This brief records a search among 10 crystals that contain indium for an effective hole mass of 0.338 mₑ (tolerance 0.020 mₑ). Each candidate is calculated in turn with VASP at the MS2 level. All calculations start from geometries previously relaxed with PBEsol. Earlier calculations provide the band gap for every candidate, as given in the following table.

```
candidate   structure  band gap (eV)
AlGaInAs3        Imm2            0.9
Ga3InP4           R3m            1.5
LiIn2CuSe4        I-4            0.8
AlInSbP          P3m1            0.5
AlIn3SbP3         R3m            0.6
AlGa4InN6        P3m1            1.1
Sc2AlIn2N5         Cm            2.2
Y2Sc2InN5          P1            1.0
Sc2GaIn2N5         Cm            1.8
AlIn2SbAs2       P3m1            0.3
```

Among crystals that contain indium, a larger band gap has in earlier results mostly gone together with a larger effective hole mass. The search makes use of this tendency. The first candidate is AlIn3SbP3, with an effective hole mass of 0.203 mₑ. The result is too low, so a crystal with a larger band gap is taken next: Y2Sc2InN5, with a band gap of 1.0 eV. It gives 0.594 mₑ. Drawing a straight line through the last two points gives a band gap of approximately 0.7 eV. Among the candidates not yet calculated, LiIn2CuSe4 (0.8 eV) is nearest, and it gives 0.329 mₑ. With this result inside the tolerance, the crystal is identified and the search stops.